For ScBO3 (R-3c), the task is to tune the share of O replaced by S until the mean nearest-neighbour distance is 1.7099 Å, within 0.0200 Å. Each setting is calculated with MACE-MPA-0 in MACE 0.3.16. The available settings are 0, 33.3, 66.7, 83.3 and 100 %, and any answer must come from this list.

At 83.3 %, the starting point, the result is 1.7957 Å.

That is too high, and one run does not tell us which way to go, so we made a second run at 66.7 %. It gives 1.7103 Å. This result is inside the tolerance, so the search is complete.